The target is a volume per atom of 14.340 Å³ ± 0.030 Å³ for Ba2ZrTiO6 (Pmm2). The biaxial strain in the (001) plane is varied, and each setting is evaluated with PET-MAD-S 1.6 in UPET 0.3.1. Calculations are available only at 0, +1, +2 and +3 %.

An initial calculation at +3 % resulted in 14.540 Å³. It is known that stretching a crystal usually gives it more volume. Because the current value is too high, +1 % was chosen next, and it yielded 14.151 Å³. A straight line through the last two runs reaches the target at about +2.0 %. The nearest available setting, +2 %, gave 14.343 Å³. The target of 14.340 Å³ is thereby met within the tolerance, and the search was stopped.

A complete list of the runs, in the order in which they were performed, is given in the table below.

```
strain (%)  volume per atom (Å³)
3                         14.540
1                         14.151
2                         14.343
```